This page records a search among 12 crystals of space group P4/mmm for a formation energy of −2.512 eV/atom, with a tolerance of 0.100 eV/atom. Each candidate is calculated in turn with SevenNet-0 in SevenNet 0.13.0.

The table below gives the mean atomic mass of each candidate, which is already known.

| candidate | mean atomic mass (u) |
|---|---|
| Ni2Ru3 | 84 |
| SrTi2PbO6 | 49 |
| HfTaCN | 96 |
| Cd2Fe6CN | 59 |
| TiSn3O6 | 50 |
| Ca2TaInO6 | 47 |
| HfV3N4 | 48 |
| HfVGe2 | 94 |
| NbCo2Ni | 67 |
| La2TiRuO6 | 52 |
| Al3NiRh2 | 58 |
| LuYSn6 | 122 |

Earlier results for crystals of space group P4/mmm show that those with a higher mean atomic mass mostly have a higher formation energy, which guides the choice.

A first calculation, for HfVGe2, yields a formation energy of −0.184 eV/atom. The result is too high. Choosing a lower mean atomic mass, we take Ca2TaInO6, whose mean atomic mass is 47 u, and get −2.526 eV/atom. This is the crystal in question, found after two runs.